**Finding a target ionisation energy among films with (11-20) faces**

Our goal is an ionisation energy of 4.3 eV, within 0.1 eV, and the candidates are 16 films with (11-20) faces. Each is calculated separately with r2SCAN using VASP. The band gap of every candidate is already known from earlier calculations, as the following table shows.

| candidate | crystal structure | film | band gap (eV) |
|---|---|---|---|
| NaSnP(11-20) | P6_3mc | 7.9 Å | 1.2 |
| Si2GeSn(11-20) | R3m | 8.3 Å, H-capped | 1.4 |
| AlGa2As3(11-20) | P3m1 | 6.0 Å | 0.6 |
| In5As4P(11-20) | R3m | 6.4 Å | 0.8 |
| Cd2HgTe2Se(11-20) | P3m1 | 6.8 Å | 1.4 |
| Al2GaAsP2(11-20) | P3m1 | 7.8 Å | 1.6 |
| Cd5Te4S(11-20) | R3m | 4.5 Å | 2.4 |
| Al3Ga2Sb4P(11-20) | R3m | 6.4 Å | 0.4 |
| AlGa2In2Sb5(11-20) | R3m | 4.5 Å | 1.4 |
| SiGeSn2(11-20) | P3m1 | 4.2 Å, H-capped | 2.5 |
| SiGe(11-20) | wurtzite | 9.8 Å, H-capped | 1.6 |
| Al2InSb3(11-20) | P3m1 | 8.9 Å | 1.1 |
| InBP2(11-20) | R3m | 5.4 Å | 0.2 |
| MnZn4Se5(11-20) | R3m | 8.2 Å | 1.6 |
| MgScGaO4(11-20) | R3m | 6.6 Å | 3.8 |
| Ge2TeSe(11-20) | R3m | 4.1 Å | 1.0 |

For films with (11-20) faces, earlier results suggest that the band gap and the ionisation energy tend to rise together: a larger band gap mostly comes with a higher ionisation energy. This guides the choice of candidates. We start with AlGa2As3(11-20), for which the calculation gives 5.4 eV. Being above the target, the result points toward a smaller band gap, so we calculate InBP2(11-20) (0.2 eV) and find 4.3 eV. This crystal is therefore the one the search was looking for.